Lattice parameter a of MgAl2GeC (P3m1) as a function of pressure

This search uses r2SCAN in GPAW 26.7.0 to find out at which pressure the lattice parameter a of MgAl2GeC (P3m1) comes to 3.6944 Å, within 0.0030 Å. For this, the options are 0, 1.5, 3, 4.5 and 6 GPa, with nothing outside that list.

First up is 0 GPa, giving 3.7570 Å.

The current value is too high. It is known that pressure usually shortens the lattice parameters, so 1.5 GPa is the sensible next setting. It gives 3.7400 Å.

A straight line through the last two runs reaches the target at about 5.5 GPa. The nearest available setting is 6 GPa, which gives 3.6942 Å.

This result is within tolerance, and the search is done.